This search looked for the biaxial strain in the (0001) plane that brought the density of ScGe2SbTe5 (P3m1) to 5.948 g/cm³, within 0.010 g/cm³, using rev-vdW-DF2 calculations in Quantum ESPRESSO. The calculations could be set up only at the following settings: -2, -1, 0, +1 and +2 %.

The search began at 0 %, which gave 6.014 g/cm³. The last value was too high. The next setting, +2 %, was taken from the side indicated by the fact that stretching a crystal usually lowers its density, and the run gave 5.876 g/cm³. From the last two runs, a linear estimate placed the target near +1.0 %. The closest setting that could be used was +1 %, where the value was 5.942 g/cm³. Since this lay within the tolerance, the search was complete.